Calculations with SevenNet-0 in SevenNet were used to find at which share of Se replaced by S the lattice parameter a of WMoSe4 (single layer) came to 3.2921 Å, within 0.0070 Å. Only the settings 0, 25, 50, 75 and 100 % were open to calculation.

The search began at 100 %, where the calculation gave 3.1916 Å.

At the outermost setting, the first run had returned a value below the target. The search continued on the one remaining side with 75 %, which gave 3.2255 Å.

The straight line through the two most recent results crossed the target near 26 %. At 25 %, the nearest available setting, the result was 3.2940 Å.

This lay within the tolerance, and no further settings were tried.

A record of all runs, kept in the order in which they were made, follows.

```
share replaced (%)   a (Å)
100                 3.1916
75                  3.2255
25                  3.2940
```